The in-plane stress of La2PN (R-3m) depends on the biaxial strain in the (0001) plane. We look for the biaxial strain in the (0001) plane that gives -1.12 GPa, within 0.10 GPa. For this we run PET-OMAD-S calculations in UPET 0.3.1. The calculations can be done only at -1, -0.5, +0.5 and +1 %.

We start at +1 %. The result is 1.25 GPa. So far the result is too high. Since more stretching needs more tensile stress, we move to -0.5 %. The result is -0.50 GPa. A straight line through the last two runs reaches the target at about -1.03 %. The nearest available setting is -1 %. It gives -1.06 GPa. The tolerance is met. The search took three runs in total.